**Tuning the minimum direct gap of MgO (rock salt) by thickness of a film with (110) faces**

Using VASP with PBEsol+D3(BJ), the search determines the thickness of a film with (110) faces at which the minimum direct gap of MgO (rock salt) equals 2.12 eV, within a tolerance of 0.01 eV. The geometries entering the workflow had already been relaxed using PBE, not the method of the property calculations. Calculations are limited to a fixed set of settings, namely 4.5, 9, 13.5 and 18 Å.

The initial run is made at 9 Å and returns 2.01 eV.

As the result is too low and the direction of change is not yet known, the workflow tries 18 Å next and obtains 2.12 eV. Since the result falls inside the tolerance, the search is complete after two runs.